This search seeks the pressure for which ScNi (CsCl type) has a Fermi velocity of 6.648 ×10⁵ m/s, with a tolerance of 0.010 ×10⁵ m/s. Each run is an r2SCAN+rVV10 calculation performed in VASP. Calculations are available only at the following settings: 0, 4, 8 and 12 GPa.

A first calculation is made at 0 GPa and returns 6.547 ×10⁵ m/s.

The first run lay at the limit of the available settings, and its value is too low. Of the settings left, 8 GPa is taken next. The result is 6.733 ×10⁵ m/s.

A straight line through the last two results reaches the target at about 4.3 GPa. The nearest available setting, 4 GPa, gives 6.646 ×10⁵ m/s.

This value satisfies the tolerance, and the search therefore ends.

For reference, all runs discussed so far are collected below, in chronological order.

<table>
<tr><th>pressure (GPa)</th><th>mean Fermi velocity (×10⁵ m/s)</th></tr>
<tr><td>0</td><td>6.547</td></tr>
<tr><td>8</td><td>6.733</td></tr>
<tr><td>4</td><td>6.646</td></tr>
</table>